Selecting from crystals of the Cu3Au type by Debye temperature

Target: a Debye temperature of 242.7 K within 7.0 K, among 13 crystals of the Cu3Au type. Each candidate is calculated in turn with SevenNet-l3i5 in SevenNet 0.13.0. Known mean nearest-neighbour distances of the candidates, taken from earlier calculations, are listed below.

\begin{tabular}{lr}
\hline
candidate & mean nearest-neighbour distance (Å) \\
\hline
GaNi3 & 2.529 \\
ScGa3 & 2.916 \\
TaIr3 & 2.777 \\
VZn3 & 2.710 \\
GaPt3 & 2.790 \\
Ru3Sb & 2.781 \\
Pt3Sn & 2.874 \\
Cu3Pd & 2.628 \\
VIr3 & 2.715 \\
NbIr3 & 2.780 \\
PdPt3 & 2.806 \\
FeIr3 & 2.693 \\
TiPd3 & 2.778 \\
\hline
\end{tabular}

For crystals of the Cu3Au type, earlier results link a larger mean nearest-neighbour distance mostly to a lower Debye temperature. The choice of candidates follows this.

For ScGa3, the first candidate, Debye temperature is 231.4 K.

Since the result falls short, the next pick has a smaller mean nearest-neighbour distance: Pt3Sn at 2.874 Å, yielding 205.6 K.

Contrary to the rule of thumb, Pt3Sn moved the result away from the target. Something besides mean nearest-neighbour distance matters here. The search goes on. Since the result falls short, the next pick has a smaller mean nearest-neighbour distance: PdPt3 at 2.806 Å, yielding 240.5 K.

This crystal is the one looked for, and the search ends here.